Searching films that contain germanium for a chosen work function

We looked among 10 films that contain germanium for one whose work function came to 4.716 eV, within 0.040 eV, calculating one candidate after another with PBEsol in the unnamed plane-wave code.

The table below shows the mean nearest-neighbour distance for every candidate, taken from earlier calculations.

```
candidate         crystal structure                     film  mean nearest-neighbour distance (Å)
Ni3SiGe2(001)                     –   9 Å, Si at the surface                                2.287
Th2SiGe(010)                 Pmc2_1                   17.6 Å                                2.847
Ti2Si3Ge(100)                    C2                    6.3 Å                                2.537
HfFe6Ge6(10-11)              P6/mmm                    3.8 Å                                2.371
Th3LuSi2Ge2(010)                  –  12 Å, Lu at the surface                                2.829
AuGe2Sn2(010)                     –  12 Å, Ge at the surface                                2.745
Pd2Ge(10-10)                  P-62m                   11.6 Å                                2.484
RhGe(001)                     P2_13                    9.7 Å                                2.476
Si2GeSnC2(100)                 Imm2                    7.8 Å                                2.009
Si5Ge4C(11-20)                  R3m                    5.6 Å                                2.260
```

Among films that contain germanium, a larger mean nearest-neighbour distance had mostly gone together with a smaller work function in earlier results. The search made use of this.

The search began with Ti2Si3Ge(100), which gave 4.276 eV. That was too low, so the next candidate had a smaller mean nearest-neighbour distance: Si5Ge4C(11-20), with 2.260 Å. It gave 4.699 eV. The match was close enough to 4.716 eV, and the search among the crystals ended with this one.